Locating a crystal with a given mean nearest-neighbour distance among crystals of space group Pmmm

Among 12 crystals of space group Pmmm, we look for one with a mean nearest-neighbour distance of 2.8675 Å, within 0.0400 Å. Each candidate is calculated in turn, using LDA in CP2K. The table below gives the known mean atomic mass of each candidate.

```
candidate    mean atomic mass (u)
Cr3GaB4                        34
CsKCa2P2                       52
MgZnCu2O4                      35
AlIn3Sb4                      107
GaCdCu                         82
Sc2InN3                        41
ZnGeB4                         30
SiGeSn6O16                     45
Sn3PbTeSe2S                   110
CsCdI2Br                      116
Cd2Ge2Te3Se                   104
Si3GeO8                        24
```

Earlier results for crystals of space group Pmmm show that those with a higher mean atomic mass mostly have a larger mean nearest-neighbour distance. This guides the choice of the next candidate.

We calculate Cr3GaB4 first and obtain 1.9302 Å. That is too low, so next we take a crystal with a higher mean atomic mass: Cd2Ge2Te3Se, whose mean atomic mass is 104 u. It gives 2.8794 Å. That matches 2.8675 Å within the tolerance, so this crystal is the one sought, found after two runs.